The search seeks, among 14 crystals of space group P6_3mc, one with a maximum zone-centre phonon frequency without LO shift of 450.07 cm⁻¹ to within 20.00 cm⁻¹, calculating each candidate in turn with PBEsol in the unnamed code.

From earlier calculations, the candidates have the following bulk moduli.

| candidate | bulk modulus (GPa) |
|---|---|
| TiAlWC | 187.68 |
| Zn3HgTe4 | 47.66 |
| NbAlWC | 205.57 |
| NbNiGe | 183.67 |
| SrNiO3 | 83.45 |
| LiZnGe | 58.02 |
| Zn2CdO3 | 125.34 |
| AlGaInAs3 | 64.47 |
| MgAuSn | 65.94 |
| VSiC2 | 211.03 |
| LiYGe | 66.94 |
| Zr2Mo2SiC3 | 238.58 |
| CaAlAsO | 71.72 |
| ZnHgSe2 | 56.05 |

Candidates are selected according to a trend among crystals of space group P6_3mc: earlier results show that a higher bulk modulus mostly goes with a higher maximum zone-centre phonon frequency without LO shift.

For Zn2CdO3, the first candidate, the maximum zone-centre phonon frequency without LO shift comes out as 558.86 cm⁻¹.

To lower the result, SrNiO3, with a lower bulk modulus of 83.45 GPa, is calculated next: 667.55 cm⁻¹.

Against the rule of thumb, SrNiO3 lies further from the target, a sign that bulk modulus is not all that counts. To lower the result, Zn3HgTe4, with a lower bulk modulus of 47.66 GPa, is calculated next: 182.17 cm⁻¹.

A straight line through the last two results puts the target at a bulk modulus of about 67.41 GPa. Of those left, LiYGe comes nearest (66.94 GPa) and gives 462.86 cm⁻¹.

This crystal is therefore the one sought, and the search ends.